The aim was to find the biaxial strain in the (001) plane at which the effective electron mass of Si2Ge3SnN8 (Imm2) reached 0.234 mₑ, within 0.003 mₑ. This was determined by calculations with PBE in CP2K 2026.2. Structural relaxation had been carried out earlier with a different method, PBEsol. Only the settings -2, -1, 0, +1 and +2 % were open to calculation.

A first calculation at 0 % yielded 0.248 mₑ. The value lay above the target. Since a single run gave no direction, a second was made at +1 %, giving 0.240 mₑ. The straight line through the two most recent results crossed the target near +1.7 %. At +2 %, the nearest available setting, the result was 0.233 mₑ. The result lay within the tolerance around the target of 0.234 mₑ, so no further run was made.